The question is which of 8 crystals that contain copper has a band gap of 2.453 eV, within 0.050 eV. The band gap is calculated with GFN1-xTB in tblite, for one candidate at a time.

Earlier calculations give the volume per atom for every candidate. They are listed below.

| candidate | structure | volume per atom (Å³) |
|---|---|---|
| Cu5Br4F | I4/mmm | 19.584 |
| Cu3I2Br | Cc | 27.993 |
| Cu2HgI4 | I-42m | 33.476 |
| CuAg3Br2Cl2 | R-3m | 21.826 |
| Cu2ICl | Pmc2_1 | 25.083 |
| Cu2BrCl | Cm | 22.600 |
| CuAgBr2 | P3m1 | 27.705 |
| Cu2IBr | Pmc2_1 | 27.165 |

Among crystals that contain copper, the volume per atom and the band gap mostly rise together. So a larger volume per atom points to a larger band gap. This guides the next choice.

The first calculation is for Cu2BrCl. Its band gap is 1.982 eV. Since this is too low, Cu2ICl is chosen next. Its volume per atom, 25.083 Å³, is larger. It gives 2.139 eV. The value is too low. So the search moves to a larger volume per atom. The next candidate is Cu2IBr (27.165 Å³), which gives 2.411 eV. This is the crystal that was looked for. The search ends here.